For Ge3N4 (P31c), we want the biaxial strain in the (0001) plane at which its volume per atom equals 12.35 Å³ within 0.02 Å³. Runs with PBEsol in the unnamed code settle this. Calculations were possible only at -2.4, -1.6, -0.8 and 0 %.

At 0 %, the first calculation gives 12.47 Å³.

The value so far is too high. Since stretching a crystal usually gives it more volume, the next setting should lie on the side that corrects this, so we try −1.6 %, which gives 12.20 Å³.

The straight line through the last two points meets the target at roughly −0.71 %. At −0.8 %, the closest available setting, the result is 12.34 Å³.

The result is within the tolerance, so the search is complete after three runs in total.